For SiGe (R3m), which biaxial strain in the (0001) plane gives a density of 3.810 g/cm³, within 0.007 g/cm³? I find out by running PET-MAD-S 1.6 calculations in UPET 0.3.1. You can choose among 0, +0.8, +1.6 and +2.4 %, since these are the settings at which runs can be done.

I start at 0 % and get 3.908 g/cm³.

The value so far is too high. Since stretching a crystal usually lowers its density, I know which side to search on, and I try +1.6 % next. It gives 3.815 g/cm³.

This meets the target of 3.810 g/cm³ within the tolerance, and the search stops.